## Crystals of space group P-43m that contain antimony: identification of a crystal with a specified Young's modulus

One candidate at a time, PBEsol calculations in VASP are used to find which of 10 crystals of space group P-43m that contain antimony reaches a Young's modulus of 68.0 GPa, to within 6.0 GPa. Earlier calculations give the formation energy of all candidates. They are collected in the following table.

| candidate | formation energy (eV/atom) |
|---|---|
| Zr4CoIr3Sb4 | -0.92 |
| Mg4Ag4SbAs3 | -0.23 |
| Mg4Cu4Sn3Sb | -0.23 |
| YSc3Pt4Sb4 | -1.19 |
| In4SbP3 | -0.13 |
| Mg4Ag4Sb3As | -0.24 |
| Sc4Ni3PdSb4 | -0.97 |
| Nb3VFe4Sb4 | -0.37 |
| LuY3Ni4Sb4 | -0.94 |
| Mg4AgAu3Sb4 | -0.40 |

Earlier results for crystals of space group P-43m that contain antimony show that those with a higher formation energy mostly have a lower Young's modulus. This trend, which holds for crystals of space group P-43m that contain antimony, was used to guide the choice. The search begins with LuY3Ni4Sb4, which gives 157.6 GPa. To bring the value down, Nb3VFe4Sb4 is calculated (formation energy -0.37 eV/atom, higher): 204.7 GPa. Nb3VFe4Sb4 does not follow the rule of thumb: its result moved away from the target. Factors besides the formation energy matter. Search continued. To bring the value down, In4SbP3 is calculated (formation energy -0.13 eV/atom, higher): 71.1 GPa. With this result the search ends, since this crystal is the one being looked for.